I want to find which of the 9 point defects in crystals that contain scandium reaches a defect formation energy of 8.356 eV, within 0.400 eV. To answer this I calculate one candidate at a time with PET-OMat-S in UPET. From earlier calculations I already have the outward shift of the neighbours of every candidate. They are listed here.

```
candidate      crystal structure                                             defect  mean outward shift of neighbours (Å)
ScTaRu2Si2                Pmn2_1  Ta-on-Ru antisite (site 1 of 2), cell of 24 atoms                                 0.137
YScSi2O7                      C2                       Si vacancy, cell of 32 atoms                                 0.314
ScAl3                 Cu3Au type                       Sc vacancy, cell of 31 atoms                                -0.069
ScNi2Si2                  I4/mmm                Si-on-Ni antisite, cell of 25 atoms                                 0.122
Sc4AlInN6                   Cmmm  Al-on-Sc antisite (site 1 of 2), cell of 24 atoms                                -0.071
Sc2GaN3                     P3m1         Sc vacancy (site 1 of 4), cell of 35 atoms                                 0.269
ScGaN2                      R-3m                        N vacancy, cell of 27 atoms                                 0.000
Y3ScAl4In4N12               P3m1   Y-on-In antisite (site 1 of 2), cell of 24 atoms                                 0.027
YScInN3                     Imm2                 Sc-on-Y antisite, cell of 30 atoms                                -0.074
```

Earlier results for point defects in crystals that contain scandium show that those with a larger outward shift of the neighbours mostly have a higher defect formation energy. I used this to guide the choice.

For the Si-on-Ni antisite in ScNi2Si2, the first candidate, I get 1.173 eV. That is too low, so the next candidate should have a larger outward shift of the neighbours. I chose the Si vacancy in YScSi2O7, whose outward shift of the neighbours is 0.314 Å. It gives 14.747 eV. A linear estimate from the last two results points to an outward shift of the neighbours near 0.224 Å. The closest remaining crystal is the Sc vacancy in Sc2GaN3, at 0.269 Å, which gives 9.728 eV. The value lies above the target, which points to a smaller outward shift of the neighbours. The next candidate is the Ta-on-Ru antisite in ScTaRu2Si2, with 0.137 Å, and it yields 1.583 eV. I stopped the search at this point. According to the results so far and the rule that guided the selection, a suitable crystal would need an outward shift of the neighbours between 0.137 Å and 0.269 Å. No remaining candidate on my list meets that condition. The nearest I reached was 9.728 eV, for the Sc vacancy in Sc2GaN3, over four runs in total.